## Search among crystals of space group R3m for a set volume per atom

We search 13 crystals of space group R3m for a volume per atom of 22.225 Å³, allowing 0.700 Å³. The volume per atom of each candidate is computed separately with MACE-MPA-0 in MACE 0.3.16.

The mean atomic masses of the candidates, known in advance, are:

| candidate | mean atomic mass (u) |
|---|---|
| Ga4InSbP4 | 64 |
| TiNbSiC | 45 |
| Zn2TeS | 73 |
| GaInSbAs | 95 |
| Mg2Zn2CdO5 | 37 |
| Sn4TeS7 | 69 |
| Al2In3BiAs4 | 91 |
| MnCdO2 | 50 |
| Ge5Sn4Pb | 105 |
| Li4InAg2Bi | 71 |
| In8As4P3N | 83 |
| Zn3CdO4 | 47 |
| InAu2Sn2Pb | 159 |

The choice is guided by earlier results for crystals of space group R3m: where the mean atomic mass is higher, the volume per atom is mostly larger as well.

Starting with Zn2TeS, we obtain 24.699 Å³. Too high. The next choice is Ga4InSbP4, whose mean atomic mass of 64 u is lower, and its result is 23.710 Å³. The straight line through the last two results reaches the target at a mean atomic mass of about 50 u. Next is MnCdO2, whose mean atomic mass of 50 u is nearest, and the result is 15.573 Å³. The search ends without a match. From the results so far and the rule that guided the search, the wanted crystal should have a mean atomic mass between 50 u and 64 u, but none of the untried candidates lies in that range. The closest result was that of Ga4InSbP4, at 23.710 Å³.